**The Young's modulus across crystals of space group P4/nmm and the search for a target value**

Among 11 crystals of space group P4/nmm, which one reaches a Young's modulus of 248 GPa, within 10 GPa? We calculate the Young's modulus with PBEsol in the unnamed code, candidate by candidate.

Earlier calculations give the mean nearest-neighbour distance of each candidate. The table lists these values.

```
candidate  mean nearest-neighbour distance (Å)
TaRuGe                                  2.5959
RuSiGe                                  2.4139
NiPtGe                                  2.3847
LaAuSb2                                 3.0100
VWN                                     2.0911
CaCdBiF                                 2.6940
YMnGa                                   2.6631
ThBiTe                                  3.2119
NaMgSb                                  2.9779
TaCrN                                   2.0723
LiMgBi                                  2.8858
```

Among crystals of space group P4/nmm, a larger mean nearest-neighbour distance mostly goes with a lower Young's modulus. Earlier results show this. It guides which candidate to try next.

The first candidate is NiPtGe. Its Young's modulus comes out as 117 GPa.

The last result is too low. So the next candidate has a smaller mean nearest-neighbour distance: TaCrN, at 2.0723 Å. It gives 471 GPa.

The last result is too high. So the next candidate has a larger mean nearest-neighbour distance: VWN, at 2.0911 Å. It gives 417 GPa.

The search ends here without a match. From the results so far and the rule that guided the search, the wanted crystal should have a mean nearest-neighbour distance between 2.0911 Å and 2.3847 Å. None of the untried candidates has a mean nearest-neighbour distance in that range. The closest result was that of NiPtGe, at 117 GPa.